Task: among 8 crystals that contain barium, find one with an electronic permittivity of 5.4, within 0.1. Method: PBE. Program: VASP. One candidate per run. The candidates and their band gap, as known from earlier calculations, are as follows.

| candidate | structure | band gap (eV) |
|---|---|---|
| BaMgS2 | R-3m | 2.0 |
| BaCaZr2O6 | Pmm2 | 3.3 |
| BaSrZrHfO6 | I-4 | 3.7 |
| Ba2CaTeO6 | I4/m | 3.1 |
| BaNa2MgN2O8 | P-3 | 4.4 |
| BaSrHfSnO6 | I-4 | 3.8 |
| BaSrHfTiO6 | Pmmm | 2.3 |
| Ba2MgWO6 | Fm-3m | 2.8 |

Among crystals that contain barium, a larger band gap mostly goes with a lower electronic permittivity, according to earlier results. We use this to choose the next candidate. First candidate: BaSrHfSnO6. Its electronic permittivity comes out at 4.4. The result is too low. Next is a crystal with a smaller band gap: Ba2MgWO6, with 2.8 eV. It gives 4.5. This is too low. The next choice is BaMgS2, whose band gap is smaller, at 2.0 eV. It gives 5.6. A straight line through the last two results puts the target at a band gap of about 2.1 eV. Of the candidates left, BaSrHfTiO6 comes nearest with 2.3 eV, and it gives 5.4. This is the crystal we were looking for. No further candidate is needed.